# Choosing the biaxial strain in the (0001) plane that gives CoNiSi4 (R-3m) a wanted in-plane stress

We look for the biaxial strain in the (0001) plane at which CoNiSi4 (R-3m) has an in-plane stress of 6.5 GPa. A deviation of up to 0.8 GPa is accepted. The calculations use PBEsol in VASP. The available settings are limited to -2, -1, +1 and +2 %.

The search starts at -2 %. The result is -8.1 GPa. At this point the value is too low. The relevant fact is that more stretching needs more tensile stress. This points to -1 % as the next setting. The run gives -4.0 GPa. A straight line through the two latest runs suggests about +1.6 %. The run is made at +2 %, the closest available setting. It gives 6.9 GPa. This is within the tolerance of the target. The search stops here.